This search goes through 14 crystals of three elements to find an effective hole mass of 3.38 mₑ, within 0.10 mₑ. One candidate is calculated at a time, using rev-vdW-DF2 in Quantum ESPRESSO.

The table below gives the band gap of every candidate, taken from earlier calculations.

| candidate | structure | band gap (eV) |
|---|---|---|
| BaPbF4 | P4/nmm | 4.154 |
| SnPb3I8 | P3m1 | 1.943 |
| CdPbBr4 | P2/m | 2.577 |
| SrSnF4 | P4/nmm | 3.534 |
| WMo3S8 | Pmm2 | 0.847 |
| GeBi2Se4 | R3m | 0.306 |
| PtSnS4 | P-3m1 | 0.534 |
| W2TeSe3 | Pmn2_1 | 0.829 |
| GeSn7O8 | Cm | 1.311 |
| Bi4Te3S3 | R3m | 0.308 |
| Ge3PbSe4 | Pm | 0.647 |
| Mo4Te5S3 | Pm | 0.495 |
| ZrSeS | C2/m | 0.490 |
| BSbN2 | P-3m1 | 1.544 |

In crystals of three elements, as earlier results show, the effective hole mass mostly rises with the band gap: a larger band gap goes with a larger effective hole mass. This guides the search. First comes W2TeSe3, with an effective hole mass of 1.00 mₑ. The result is below the target. A crystal with a larger band gap is next, SrSnF4 at 3.534 eV, and it gives 2.25 mₑ. The value lies below the target, so the next candidate needs a larger band gap. BaPbF4, with 4.154 eV, gives 4.96 mₑ. Given the rule of the search and the results of three runs, the wanted band gap should be between 3.534 eV and 4.154 eV. No candidate that has not yet been tried has a value in that span, so the search ends without a match. The best result was 2.25 mₑ, for SrSnF4.